## Density across crystals of space group P4mm: search for a target value

Sought here is a crystal among 9 crystals of space group P4mm with a density of 4.58 g/cm³, within 0.20 g/cm³. Values come from PET-OMat-S in UPET 0.3.1, one candidate at a time.

For guidance, the known mean atomic mass of each candidate appears in the following table.

```
candidate   mean atomic mass (u)
TiAlCoRh                    59.2
SrCaMn2Bi4                 134.2
InCuO2                      52.6
ScMoN3                      36.6
Ca2Hg2SbAs                 113.0
ScAlInN3                    38.1
Ta3Nb3CN5                   75.3
CsNbO3                      54.8
BaTaAl4Au4                 121.4
```

The choice is guided by earlier results for crystals of space group P4mm: where the mean atomic mass is higher, the density is mostly higher too.

1. Starting with Ca2Hg2SbAs gives 5.96 g/cm³.
2. That is too high, so a crystal with a lower mean atomic mass is next: Ta3Nb3CN5, whose mean atomic mass is 75.3 u. It gives 11.36 g/cm³.
3. This time the rule fails: Ta3Nb3CN5 moves away from the target, so more than mean atomic mass is at play. The search proceeds. Since the result exceeds the target, ScAlInN3 follows, with a lower mean atomic mass of 38.1 u, and yields 5.65 g/cm³.
4. Above target, so the search moves to a lower mean atomic mass: ScMoN3 at 36.6 u gives 4.52 g/cm³.

This crystal is the one sought, matching 4.58 g/cm³. The search ends after four runs.